Which share of S replaced by Se gives YS (rock salt) the lattice parameter a we want?

I want the lattice parameter a of YS (rock salt) to come to 3.9035 Å, within 0.0080 Å, and I search for the share of S replaced by Se that achieves this with PBEsol calculations in GPAW. Runs are available at 0, 33.3, 66.7 and 100 % and at no other setting.

At 66.7 %, the first result is 3.9424 Å.

The value is above the target. With a single run I cannot tell the direction, so I try 0 % next and get 3.8518 Å.

Drawing a straight line through the last two results, I expect the target near 38 %. I run the closest available setting, 33.3 %, and get 3.9013 Å.

That is close enough to 3.9035 Å, and the search ends.

For reference, I collect every run from the steps above in the following table, in the order in which they were made.

```
share replaced (%)   a (Å)
66.7                3.9424
0                   3.8518
33.3                3.9013
```